The question is which of 16 crystals of space group Cm has a formation energy of -0.327 eV/atom, within 0.060 eV/atom. I calculate the formation energy for one candidate at a time with PBEsol in Quantum ESPRESSO 7.5.

I use the known mean atomic mass of each candidate, given in this table:

| candidate | mean atomic mass (u) |
|---|---|
| Ga2In4Sb3As3 | 99.1 |
| ScGaO3 | 32.5 |
| Zn3CdHg4Te8 | 133.2 |
| Hg5PbSe4S2 | 132.5 |
| Y3Sc2GaN6 | 42.5 |
| Al2Ga3InAs5P | 65.3 |
| TlGeI2Br | 122.1 |
| Ga7AsP6 | 53.5 |
| Ga4As3F3 | 56.1 |
| AlGa2InAs4 | 72.6 |
| AlGaS3 | 38.6 |
| Al5GaSb4P2 | 62.8 |
| TaNb4N5 | 62.3 |
| GaIn4Sb4P | 104.7 |
| Sc3Al4GaN8 | 26.5 |
| Ti3Ta2CN4 | 57.4 |

Among crystals of space group Cm, a higher mean atomic mass has mostly gone with a higher formation energy in earlier results. I let this guide my choice. My first calculation is for AlGaS3. It gives -0.843 eV/atom. The last value is too low. I continue with TaNb4N5, whose mean atomic mass of 62.3 u is higher, and get -1.370 eV/atom. The result for TaNb4N5 moved away from the target, against the rule of thumb. The mean atomic mass is clearly not all that counts. I continue the search. With the result below the target, I go to a higher mean atomic mass and calculate GaIn4Sb4P (104.7 u). It gives -0.095 eV/atom. A straight line through the last two results puts the target at a mean atomic mass of about 97.0 u. Among the remaining candidates, Ga2In4Sb3As3 comes nearest (99.1 u). It gives -0.125 eV/atom. The value is above the target. I move to AlGa2InAs4, whose mean atomic mass is lower (72.6 u), and obtain -0.288 eV/atom. With this crystal the target is met, and I end the search after five runs.